## Which of the crystals that contain silicon has the wanted elastic constant C12

Out of 10 crystals that contain silicon, I wanted one whose elastic constant C12 came to 122 GPa within 6 GPa. I ran PBEsol calculations in GPAW, one candidate after another. Values of formation energy for all candidates were available from earlier calculations, as follows:

```
candidate	formation energy (eV/atom)
ZnSiO3 (R3c)	-2.117
SrSi2 (P4_332)	-0.411
Be2SiGeAs4 (I-4)	-0.182
Si4GeSn (I-4m2)	0.086
MnCo2Si (Heusler)	-0.457
TaSiC2 (R3m)	0.107
BaSiO3 (cubic perovskite)	-2.607
Si3Sn5 (P-43m)	0.127
ZnSiO3 (R32)	-2.114
CoSi (P2_13)	-0.711
```

I relied on a trend seen in earlier results for crystals that contain silicon: a higher formation energy mostly came with a lower elastic constant C12.

1. I started with Si3Sn5, which gave 40 GPa.
2. That was too low, so I took a crystal with a lower formation energy next: CoSi, with a formation energy of −0.711 eV/atom. It gave 161 GPa.
3. Joining the last two results with a straight line gave about −0.441 eV/atom for the formation energy needed. I picked MnCo2Si (−0.457 eV/atom), the nearest one left, and got 195 GPa.
4. The step to MnCo2Si led away from the target, against expectation, so the formation energy did not tell the whole story. The search continued. Since the value was too high, I went for TaSiC2, with a higher formation energy of 0.107 eV/atom. It came out at 124 GPa.

That was within the tolerance of the target, so this crystal was the one I was looking for.